**Selection by formation energy within crystals of four elements**

A search was undertaken among 12 crystals of four elements for a formation energy of -0.686 eV/atom, within 0.100 eV/atom. Candidates are treated individually, with PBEsol in SIESTA. Earlier calculations give the following values of the mean nearest-neighbour distance for the candidates.

| candidate | structure | mean nearest-neighbour distance (Å) |
|---|---|---|
| TaAlNiRu | P4mm | 2.587 |
| Ba2YCu3O7 | Pmmm | 2.080 |
| ZnCdSnO4 | Pmc2_1 | 2.113 |
| Y2TaNbO8 | P1 | 2.033 |
| CdHg4Se4S | Imm2 | 2.610 |
| NaGaSnS4 | I-4 | 2.394 |
| Zn2CdWO6 | Imm2 | 1.938 |
| Al5CuWMo | P4/mmm | 2.658 |
| Ba3ZrHf2O9 | P4/mmm | 2.251 |
| Zn4CdSe4S | Imm2 | 2.427 |
| GaCuSi2O6 | R3 | 1.819 |
| ScAlGa2N4 | Pm | 1.939 |

The choice among the candidates draws on earlier results for crystals of four elements, in which those with a larger mean nearest-neighbour distance mostly also have a higher formation energy.

1. The search started from ZnCdSnO4, for which the calculated formation energy is -1.449 eV/atom.
2. As the value is too low, the search moved to a larger mean nearest-neighbour distance, taking Ba3ZrHf2O9 (2.251 Å). The outcome was -3.655 eV/atom.
3. Contrary to the guiding tendency, Ba3ZrHf2O9 led away from the target, which suggests that factors other than mean nearest-neighbour distance play a part. Further candidates are examined below. Since the value falls short of the target, the next candidate was chosen with a larger mean nearest-neighbour distance. This is CdHg4Se4S, at 2.610 Å, and the result was -0.333 eV/atom.
4. A straight line through the last two results places the target at a mean nearest-neighbour distance of about 2.572 Å. Of the remaining candidates, TaAlNiRu comes nearest, at 2.587 Å, and it gave -0.440 eV/atom.
5. Since the value exceeds the target, the next candidate was chosen with a smaller mean nearest-neighbour distance. This is Zn4CdSe4S, at 2.427 Å, and the result was -0.617 eV/atom.

This crystal meets the requirement, and the search is accordingly closed.